Worked exercise: using PET-MAD-S 1.6 in UPET, determine the biaxial strain in the (001) plane for which the in-plane stress of WMoSi3Ge (Pm) equals −4.5 GPa to within 0.9 GPa. We are restricted to the settings -2, -1, +1 and +2 %, since runs are possible at these and at no others.

Starting at −2 %, the result is −9.3 GPa. It is known that more stretching needs more tensile stress. With the present result too low, that points us towards +1 %, and the calculation there gives 4.3 GPa. A straight line through the last two runs reaches the target at about −0.9 %. The nearest available setting is −1 %, which gives −4.5 GPa. The value is now close enough to −4.5 GPa, and no further runs are needed.